Using UPET 0.3.1 with PET-OMat-S, we calculate the elastic constant C13 of 13 crystals of space group R-3m, one at a time, looking for a value of 39.20 GPa within 4.00 GPa.

For each candidate the volume per atom is known from earlier work, and the values are shown below.

```
candidate   volume per atom (Å³)
GeB4                       9.581
BaAlAg2                   27.385
Cd2SbCl                   28.001
LuMnIn2Ni4                15.184
Na3Ag3As2                 23.910
CoNiGe4                   15.266
Ga2TeN                    17.757
Ag2PSe                    19.316
Y4Se3                     25.869
Hf3RuN4                   11.102
Co3Pt2Si10                14.198
ZrCdBi2                   28.693
TlPb                      31.554
```

In earlier results for crystals of space group R-3m, crystals with a larger volume per atom have usually had a lower elastic constant C13. The search makes use of this trend. For Co3Pt2Si10, the first candidate, the calculated elastic constant C13 is 103.68 GPa. The value lies above the target, and the next choice is therefore Na3Ag3As2, with a larger volume per atom of 23.910 Å³. Its result is 19.61 GPa. A linear estimate from the last two results suggests a volume per atom of about 21.647 Å³. Among those left, Ag2PSe is nearest, with 19.316 Å³. Its result is 82.15 GPa. Over three runs, no crystal matched. Taking the results and the search rule together, the volume per atom of the crystal sought ought to lie between 19.316 Å³ and 23.910 Å³. No candidate left untried has a value in that range, so the search ends here. The best result was 19.61 GPa, for Na3Ag3As2.